## Crystals of space group Fm-3m: selection by Sommerfeld coefficient

One of 14 crystals of space group Fm-3m is to be found whose Sommerfeld coefficient is 1.943 mJ/(K²·mol of atoms), to within 0.100 mJ/(K²·mol of atoms). PBEsol+DMFT calculations in w2dynamics treat one candidate at a time. The crystal structures were relaxed beforehand with r2SCAN. The calculations assume a paramagnet at 600 K. Table: maximum instantaneous d-shell moment for each candidate, from earlier calculations.

| candidate | max. instantaneous moment of a d shell (μB) |
|---|---|
| Ba2WMoO6 | 2.3 |
| TiW3 | 1.6 |
| AlPd7 | 0.7 |
| Ba2LiRuO6 | 1.7 |
| Pd3Sn | 0.7 |
| Ba2TiTaO6 | 1.3 |
| WMo3 | 1.7 |
| Pd7W | 0.7 |
| Ba2HfNbO6 | 1.5 |
| Fe7Co | 2.3 |
| In2Ni6C | 1.0 |
| Ta3Nb | 1.7 |
| Ba2TiMoO6 | 2.0 |
| Ta3Ru | 1.5 |

The choice uses a trend from earlier results for crystals of space group Fm-3m: where the maximum instantaneous d-shell moment is larger, the Sommerfeld coefficient is mostly larger.

Ta3Nb is calculated first and gives 3.259 mJ/(K²·mol of atoms).

Too high, so next a crystal with a smaller maximum instantaneous d-shell moment: TiW3, at 1.6 μB. It gives 1.977 mJ/(K²·mol of atoms).

This crystal meets the target 1.943 mJ/(K²·mol of atoms), and the search ends.